### Target maximum zone-centre vibration frequency for CuScO2 (R-3m): search over the share of Sc replaced by Y

The question is at which share of Sc replaced by Y the maximum zone-centre vibration frequency of CuScO2 (R-3m) reaches 679.0 cm⁻¹, within 1.0 cm⁻¹. It is answered by r2SCAN calculations in the unnamed plane-wave code. No settings other than 0, 33.3, 66.7 and 100 % are accessible for the runs.

A starting run at 33.3 % yields 694.7 cm⁻¹. This lies above the target. To see which way to go, a second run is made at 100 %, which gives 679.5 cm⁻¹. With 679.5 cm⁻¹ at 100 %, the target is reached. The search took two runs.